**Search among crystals that contain tin by minimum direct gap**

Calculations with PBE+D3 in CP2K, done for one candidate at a time, are used to find which of 10 crystals that contain tin has a minimum direct gap of 0.39 eV, within 0.05 eV. All calculations use structures relaxed beforehand with PBE.

Below, each candidate appears with its known mean atomic mass.

| candidate | structure | mean atomic mass (u) |
|---|---|---|
| SnC | wurtzite | 65.4 |
| ZnSnO3 | R32 | 46.4 |
| SrSn2PbO6 | I-42m | 62.8 |
| Ca2SnTeO6 | C2/m | 42.2 |
| SrSnO3 | cubic perovskite | 50.9 |
| SiSnC2 | P3m1 | 42.7 |
| SnO2 | P6_222 | 50.2 |
| Sn4Se5S3 | Cm | 80.5 |
| SnSiO4 | P-42_1m | 35.1 |
| CdSnO3 | Pnma | 55.8 |

Guiding the choice is a trend seen in earlier results for crystals that contain tin: a higher mean atomic mass mostly goes with a smaller minimum direct gap. For CdSnO3, the first candidate, the result is 0.63 eV. This is too high, so a crystal with a higher mean atomic mass comes next: SrSn2PbO6, whose mean atomic mass is 62.8 u. It gives 1.68 eV. The result for SrSn2PbO6 moved away from the target, against the rule of thumb, so the mean atomic mass is not all that counts. The search continues. With the value above the target, Sn4Se5S3 is tried next for its higher mean atomic mass of 80.5 u. The result is 0.42 eV. After three runs, Sn4Se5S3 gives 0.42 eV, which meets the target.